Sought is the crystal among 10 crystals that contain tantalum with a density of states near the Fermi level of 0.443 states/eV per atom, within 0.010 states/eV per atom. The density of states near the Fermi level is calculated one candidate at a time with HSE06 in the unnamed code. Earlier calculations give the following values of volume per atom for the candidates.

| candidate | structure | volume per atom (Å³) |
|---|---|---|
| Ba2ZrTaO6 | Fm-3m | 14.160 |
| TiTaSi | P4/nmm | 16.412 |
| Hf2TaC3 | I4/mmm | 11.923 |
| TaAl2N3O | Immm | 11.924 |
| HfTaMoC3 | Imm2 | 11.115 |
| TaNbC2 | R-3m | 11.027 |
| YTaN2 | P6_3/mmc | 11.920 |
| TiTa3C4 | Pmmm | 10.771 |
| HfTaAl4 | F-43m | 16.339 |
| TaPd3Rh5 | Imm2 | 14.252 |

Earlier results for crystals that contain tantalum show that those with a larger volume per atom mostly have a higher density of states near the Fermi level. This is used to guide the choice of candidates.

1. Hf2TaC3 is calculated first, giving 0.166 states/eV per atom.
2. Too low. A larger volume per atom is chosen next, that of Ba2ZrTaO6 (14.160 Å³), which yields 0.174 states/eV per atom.
3. This is too low, so a crystal with a larger volume per atom is taken next: TiTaSi, with 16.412 Å³. It gives 0.458 states/eV per atom.
4. From a straight line through the two latest results, a volume per atom of about 16.293 Å³ is expected. Of the remaining crystals, HfTaAl4 (16.339 Å³) is nearest, giving 0.384 states/eV per atom.

For the target of 0.443 states/eV per atom, the search was concluded without a result. It is inferred from the computed values and the search rule that a volume per atom between 16.339 Å³ and 16.412 Å³ would be needed. No untried candidate is found in that window. The closest computed value, 0.458 states/eV per atom, belongs to TiTaSi.